The elastic constant C13 is to be calculated, candidate by candidate, for 14 crystals that contain lead until one matches 33.02 GPa within 4.00 GPa. All runs use r2SCAN in the unnamed code. Below, each candidate is given with its mean nearest-neighbour distance from prior calculations.

| candidate | structure | mean nearest-neighbour distance (Å) |
|---|---|---|
| NbPb2 | P6_222 | 3.00 |
| Pb6TeSe5 | P3m1 | 3.03 |
| Pb3SeS2 | P-3m1 | 3.01 |
| Ca3La3CdPb | R-3m | 3.54 |
| Si2PbN4 | I-42d | 1.80 |
| Pb3Te2S | P-3m1 | 3.14 |
| IrPb | NiAs type | 2.78 |
| GaPb2SbO6 | P4/mmm | 2.11 |
| SiPb | NiAs type | 2.94 |
| RbPb2AsBr2 | P-6m2 | 3.20 |
| WPb2 | P6_422 | 2.97 |
| Ge11Pb | P3m1 | 2.49 |
| Cu2PbS2 | I4/mmm | 2.54 |
| GePbC2 | P3m1 | 2.05 |

The choice of the next candidate follows a trend seen in earlier results for crystals that contain lead: a larger mean nearest-neighbour distance mostly accompanies a lower elastic constant C13.

Starting with NbPb2, we obtain an elastic constant C13 of 58.47 GPa. Too high: the next candidate needs a larger mean nearest-neighbour distance. RbPb2AsBr2, at 3.20 Å, yields 20.42 GPa. The last two results, joined by a straight line, point to a mean nearest-neighbour distance of roughly 3.13 Å. Pb3Te2S, with 3.14 Å, is nearest among those left and returns 35.11 GPa. This is the crystal sought, and the search ends after three runs.